Which biaxial strain in the (10-10) plane gives CaSb2O6 (P-31m) a band gap of 2.575 eV, within 0.005 eV? Calculations with WC, carried out in GPAW 26.7.0, settle this. The crystal structures were relaxed beforehand with PBEsol. No settings other than 0, +0.8, +1.6 and +2.4 % can be run.

A first run at 0 % gives 2.669 eV. The opening run, at an outermost setting, returned a value above the target. All remaining candidates lie on one side of it. The search continues with +0.8 %, which gives 2.640 eV. A straight line through the last two runs reaches the target at about +2.59 %. The nearest available setting is +2.4 %, which gives 2.572 eV. With this value the target is reached within the tolerance. The search is complete.